Question: which of 9 crystals of the CsCl type that contain silver has a density of states near the Fermi level of 0.26 states/eV per atom, within 0.02 states/eV per atom? We calculate the density of states near the Fermi level with PBE in Quantum ESPRESSO, one candidate at a time.

From earlier calculations, the volume per atom of each candidate is already known:

```
candidate  volume per atom (Å³)
AgPb                      24.55
AlAg                      16.96
MgAg                      18.52
InAg                      21.79
LaAg                      28.12
ScAg                      20.30
LiAg                      15.99
ZnAg                      16.07
CdAg                      19.31
```

For crystals of the CsCl type that contain silver, earlier results point one way: a larger volume per atom mostly comes with a higher density of states near the Fermi level. The choice of candidate follows this.

1. The first run, for InAg, gives 0.39 states/eV per atom.
2. Too high, so we go to a smaller volume per atom: CdAg (19.31 Å³), which gives 0.26 states/eV per atom.

That fits, so the search stops with this crystal after two runs.